A screen of crystals that contain tantalum for a given density

Which of 10 crystals that contain tantalum has a density of 5.581 g/cm³, within 0.300 g/cm³? We calculate the density for one candidate at a time, with PBE in CP2K 2026.2. The known values of the mean atomic mass are these:

| candidate | mean atomic mass (u) |
|---|---|
| Lu2TaNbO8 (P2) | 63 |
| Sr2ScTaO6 (P4/mmm) | 50 |
| NaTaGeO5 (C2/c) | 45 |
| Ta3WN4 (P2/m) | 98 |
| TaAl (P4/mmm) | 104 |
| TiTaWC3 (P3m1) | 75 |
| TiTa3 (Cmmm) | 148 |
| TaSi2 (P6_422) | 79 |
| Ta3NbGe4Bi2Sb2 (I4mm) | 132 |
| TaMo3 (R-3m) | 117 |

Earlier results hold a useful hint for crystals that contain tantalum. Those with a higher mean atomic mass tend to have a higher density. So the mean atomic mass guides the search. Our first choice is TaAl. The calculated density is 10.312 g/cm³. The result is too high. A crystal with a lower mean atomic mass should help. We choose Sr2ScTaO6, at 50 u, and get 6.093 g/cm³. This lies above the target. So we move to a lower mean atomic mass. NaTaGeO5 has 45 u and gives 5.594 g/cm³. With this crystal the search is complete.